Here the aim was an electron affinity of 4.379 eV, within 0.100 eV, among 9 films with (001) faces. Each candidate was calculated in turn at the PBE level in GPAW. For each candidate, the table below lists the band gap from earlier calculations.

| candidate | crystal structure | film | band gap (eV) |
|---|---|---|---|
| BaWO4(001) | I4_1/a | 9.7 Å | 4.5 |
| Hf5S2O8(001) | – | 13 Å, S at the surface | 2.7 |
| CdSnO3(001) | C2/m | 7.2 Å | 1.3 |
| TaNO(001) | C2/m | 19.3 Å | 1.7 |
| Ge(001) | P4_32_12 | 5.3 Å, H-capped | 1.8 |
| AlInO3(001) | C2/m | 5.9 Å | 1.1 |
| TlI(001) | – | 8 Å, Tl at the surface | 3.0 |
| CaBr2(001) | – | 11 Å, Ca at the surface | 4.2 |
| CsGaS2(001) | C2/c | 13.8 Å | 2.6 |

The choice of the next candidate was based on earlier results for films with (001) faces, in which a larger band gap mostly accompanies a smaller electron affinity. For BaWO4(001), the first candidate, the calculated electron affinity is 2.467 eV. Being too low, the value calls for a smaller band gap. For TlI(001), with 3.0 eV, the result is 2.768 eV. With the value below the target, we turned to TaNO(001), whose band gap is smaller at 1.7 eV, giving 4.349 eV. Since its value matches the target of 4.379 eV within the tolerance, this crystal is the one that was looked for.